# Crystals of space group P6_3mc: selection by maximum zone-centre phonon frequency without LO shift

The aim is to find which of 13 crystals of space group P6_3mc has a maximum zone-centre phonon frequency without LO shift of 229.6 cm⁻¹, within 20.0 cm⁻¹. The maximum zone-centre phonon frequency without LO shift is calculated with PET-OMAD-S in UPET, one candidate at a time.

Each candidate's mean atomic mass is known beforehand and appears in the following table.

```
candidate  mean atomic mass (u)
KSnBi                       122
MgHgTe2                     120
TaC                          96
NaHgP                        85
Mg2Ni3O8                     27
NaSnP                        58
Li6ZnS4                      21
ZnSe                         72
NaCdP                        55
LiBeSb                       46
NbC                          52
Mg2Pt3O8                     59
Mg2Pd3O8                     38
```

Earlier results for crystals of space group P6_3mc show that those with a higher mean atomic mass mostly have a lower maximum zone-centre phonon frequency without LO shift. This guides the choice of candidates.

The first candidate is LiBeSb, whose maximum zone-centre phonon frequency without LO shift comes out as 454.5 cm⁻¹. The result lies above the target, so the search turns to NaHgP, whose mean atomic mass of 85 u is higher. Its calculated value is 236.7 cm⁻¹. That result is within the tolerance, so this is the crystal that was sought.